Using HSE03 in VASP 6.6.1, we search for the pressure at which the band gap of KNaZn2F6 (Fm-3m) equals 5.59 eV to within 0.01 eV. All crystal structures had first been relaxed with PBE, and the calculations were then carried out on those structures. In answering this, we are restricted to the settings at which a run can be made, namely 0, 3, 6, 9 and 12 GPa.

Starting at 0 GPa, we obtain 5.52 eV.

A value that is too low at an end of the range tells us which way to go, since settings exist on one side only. The next step is 3 GPa, and this run gives 5.59 eV.

With 5.59 eV at 3 GPa, the target of 5.59 eV is reached, and the search ends after two runs.